**Adjustment of strain along [0001] under uniaxial stress to set the volume per atom of Si7Ge (R3m)**

Calculations with Tersoff in LAMMPS were used to find the strain along [0001] under uniaxial stress giving Si7Ge (R3m) a volume per atom of 20.495 Å³, within 0.040 Å³. The set of settings was fixed in advance at -3, -1.5, 0, +1.5 and +3 %, so runs could be made at these values only.

The first run, at 0 %, gave 20.335 Å³. The result up to this point was too low, and stretching a crystal usually gives it more volume. The search therefore went on with +3 %, which gave 20.697 Å³. A straight line through the last two runs reached the target at about +1.3 %. The nearest setting available, +1.5 %, gave 20.515 Å³. The value lay within the tolerance, which ended the search.